# Finding the wanted band gap among crystals of two elements

Using PBE+D3 in Quantum ESPRESSO 7.5, we calculate the band gap of 10 crystals of two elements one at a time until one lies within 0.100 eV of 4.386 eV. Before the calculations, each structure was relaxed using LDA.

The mean atomic mass needs no new calculation. Its values for all candidates are:

```
candidate	structure	mean atomic mass (u)
ZnS	wurtzite	48.7
LuIn3	Cu3Au type	129.9
ZnTe	wurtzite	96.5
Si3N4	P6_3/m	20.0
Au2Cl3	R-3c	100.1
Na2Cl3	R-3c	30.5
ZnSe	wurtzite	72.2
K2S	antifluorite	36.8
ZnO	wurtzite	40.7
Bi2Se3	Pnma	131.0
```

Within crystals of two elements, earlier results show that the band gap is mostly smaller when the mean atomic mass is higher. Candidates are chosen with this in mind.

For ZnTe, the first candidate, the calculation gives 1.500 eV. The result falls short of the target. We pick a crystal with a lower mean atomic mass, Si3N4 at 20.0 u, and obtain 4.393 eV. The result matches the target of 4.386 eV, so this is the crystal sought. The search ends after two runs.